### Finding the biaxial strain in the (0001) plane that gives AlGa2N3 (P3m1) the wanted minimum direct gap

The question is simple to state: what biaxial strain in the (0001) plane gives AlGa2N3 (P3m1) a minimum direct gap of 2.288 eV, to within 0.008 eV? Calculations with PBEsol in VASP provide the answer. The settings at which I am able to carry out runs are -1.5, -0.75, 0, +0.75 and +1.5 %.

I begin at −1.5 %, which gives 2.381 eV. Since I began at an extreme setting and the value was too high, every remaining candidate lies on one side of it. I therefore move to −0.75 % and obtain 2.365 eV. Going in the same direction, I try 0 % next, since the last step did not go far enough. It gives 2.341 eV. The linear estimate from the last two runs puts the target at about +1.66 %. The nearest setting I can use is +1.5 %, and there I get 2.269 eV. With the target caught between 0 % and +1.5 %, the next run is at +0.75 %, which gives 2.309 eV. The search ends without a match. +0.75 % and +1.5 % are neighbouring settings whose results bracket 2.288 eV, yet both miss the tolerance. I report +1.5 % as the closest, at 2.269 eV, and a linear interpolation puts the target near +1.14 %.